### Screening of crystals that contain lead for a target mean nearest-neighbour distance

Using VASP and r2SCAN, the mean nearest-neighbour distance of 16 crystals that contain lead is calculated one candidate at a time until a value of 2.6694 Å within 0.0500 Å is found.

Values of mean atomic mass, already known, are tabulated for the candidates below.

| candidate | structure | mean atomic mass (u) |
|---|---|---|
| AuPb2 | I4/mcm | 203.79 |
| CaTi2PbO6 | P4mm | 43.90 |
| BaTiPbO4 | I4mm | 65.20 |
| Pb3TeSeS | P3m1 | 143.37 |
| SrGe2PbO6 | R-3m | 53.61 |
| SiGePb6O2 | P4/mmm | 137.59 |
| CuPbPF | P4/mmm | 80.18 |
| CaPbO3 | I4/mcm | 59.05 |
| Rb2PbSeSO6 | R-3m | 53.20 |
| SrMnPb2 | I4/mmm | 139.24 |
| Pb3IF5 | Cmc2_1 | 93.72 |
| Au2PbO4 | I4_1/a | 95.02 |
| MgAl4PbO8 | F-43m | 33.39 |
| InPbI3 | Cmcm | 140.54 |
| Be2PbP2 | P-3m1 | 57.43 |
| BaAl2PbO6 | P4/mmm | 49.45 |

Earlier results for crystals that contain lead show that those with a higher mean atomic mass mostly have a larger mean nearest-neighbour distance. For crystals that contain lead, this is used to guide the choice. The first candidate is CaPbO3, with a calculated mean nearest-neighbour distance of 2.2119 Å. A higher mean atomic mass is sought because the last value is too low. The candidate Au2PbO4 (95.02 u) is taken and gives 2.1027 Å. The value obtained for Au2PbO4 moved in the wrong direction, so the mean atomic mass alone does not decide the outcome. Further candidates are calculated. As the last value lies below the target, InPbI3, with a higher mean atomic mass of 140.54 u, follows. It yields 3.2762 Å. With the result too high, SiGePb6O2 is calculated next, as its mean atomic mass of 137.59 u is lower. The value obtained is 2.6911 Å. This crystal is therefore the one sought, and the search ends after four runs.